## Tuning the band gap of AlB2N3 (P6_3mc) through the biaxial strain in the (0001) plane

We now ask at which biaxial strain in the (0001) plane the band gap of AlB2N3 (P6_3mc) reaches 3.49 eV, to within 0.01 eV, and we answer this with calculations using LDA in VASP 6.6.1. The calculations, however, can be carried out only at -0.5, 0, +0.5 and +1 %, so any answer has to come from among these settings.

The first run, at +1 %, gives 3.76 eV. The first run was made at one end of the range of settings, and its value came out too high. Only settings on one side of it are left to try, so we turn next to +0.5 %, which gives 3.68 eV.

The straight line through the two most recent runs crosses the target at about -0.69 %. Taking the closest available setting, -0.5 %, we find 3.49 eV. This meets the target of 3.49 eV within the tolerance, which brings the search to an end.